Using Tersoff in LAMMPS, we searched for the biaxial strain in the (0001) plane at which the density of Si3C (P3m1) came to 2.754 g/cm³, within 0.010 g/cm³. Runs were possible only at the settings -1.2, 0, +1.2 and +2.4 %, so the calculations were limited to these values.

The first setting tried was −1.2 %, and the result was 2.783 g/cm³. At this point the value was too high. From physics, stretching a crystal usually lowers its density. Following this, 0 % was run next and gave 2.732 g/cm³. The results for −1.2 % and 0 %, two neighbouring settings, bracketed 2.754 g/cm³, but neither was close enough. The search therefore ended without a match. 0 % was the closest, giving 2.732 g/cm³, and a straight line between the two points crossed the target near −0.5 %.